So, for AlGa2As3 (P3m1), we're looking for the biaxial strain in the (0001) plane where the minimum direct gap comes out at 0.48 eV, within 0.02 eV. Each run is a PBEsol calculation in VASP. The runs available to us cover -1.2, 0, +1.2 and +2.4 %, and nothing in between.

The first run, at 0 %, gives 0.62 eV. That's too high, and from one run we can't tell which way to move, so the next run is at +2.4 %. It gives 0.33 eV.

From a linear estimate based on the last two runs, the target should be near +1.2 %, so the next run is at +1.2 %, the nearest available, giving 0.48 eV. So we are within the tolerance of the target and can stop here.